Which of 10 crystals of space group Amm2 reaches a bulk modulus of 40.22 GPa, within 5.00 GPa? To answer this, I computed the bulk modulus of one candidate at a time with PET-OMat-S in UPET 0.3.1.

Table 1 lists the volume per atom of each candidate, taken from earlier calculations.

```
candidate,volume per atom (Å³)
Al2In2BiP3,26.305
FeCo9,10.763
Ti2TaNi2PdGe3,14.748
Cd2Hg2SeS3,27.483
In5Cu3Sn3Sb,24.730
Ni3PdIr2Si3,12.526
CdHg3TeSeS2,30.169
Ga3InSb2As2,28.416
AlGa3SbAsP2,23.601
Zr4In2FeCo2Ni,17.204
```

Among crystals of space group Amm2, a larger volume per atom has in earlier calculations mostly gone together with a lower bulk modulus, and I relied on this to choose the next candidate.

1. I started the search with In5Cu3Sn3Sb, whose bulk modulus came out as 46.82 GPa.
2. Since the result is above the target, the next candidate was Al2In2BiP3, with a larger volume per atom of 26.305 Å³. This gave 55.72 GPa.
3. With Al2In2BiP3, the value went the wrong way, despite the rule of thumb. I conclude that the volume per atom is not all that counts, and I continued with the remaining candidates. With the result too high, I selected Ga3InSb2As2, which has a larger volume per atom of 28.416 Å³. It yielded 47.54 GPa.
4. The value exceeds the target. I therefore chose a candidate with a larger volume per atom, namely CdHg3TeSeS2 (30.169 Å³), and obtained 42.42 GPa.

This matches the target of 40.22 GPa within the tolerance, so the search ended here after four runs.